# Solving for the pressure at which BaGe3SnO9 (P-6c2) reaches a target density

The pressure is varied for BaGe3SnO9 (P-6c2). The aim is a density of 4.79 g/cm³, with a tolerance of 0.03 g/cm³. LAMMPS computes each run with rigid-ion Morse. The available settings are 0, 4, 8 and 16 GPa. No others can be used.

First run: at 0 GPa, the value is 4.57 g/cm³. The value so far is too low. We know that pressure raises the density. The next setting is therefore 4 GPa. It gives 4.77 g/cm³. This is close enough. The search is complete after two runs.